Finding the shear strain ε_xy that gives InPd (CsCl type) a chosen shortest interatomic distance

Here we search for the shear strain ε_xy that gives InPd (CsCl type) a shortest interatomic distance of 2.774 Å, to within 0.002 Å. The calculations are done with PBEsol, using the unnamed code. Before we look for an answer, keep in mind that calculations can only be run at a fixed set of settings, namely 0, +0.29, +0.57, +0.86, +1.14, +1.43, +1.71 and +2 %.

As a starting point we choose +0.57 %, and the calculation gives 2.802 Å. So far the value is too high. To learn which way to move, we need a second point, and we take it at +1.71 %. The result is 2.781 Å. If we draw a straight line through the last two results, it meets the target at roughly +2.09 %. We take the closest available setting, +2 %, and get 2.775 Å. We have reached 2.774 Å within the tolerance, and the search ends here.

It helps to see all the runs side by side, so they are summarized below in the order in which they were done.

| strain (%) | shortest distance (Å) |
|---|---|
| 0.57 | 2.802 |
| 1.71 | 2.781 |
| 2 | 2.775 |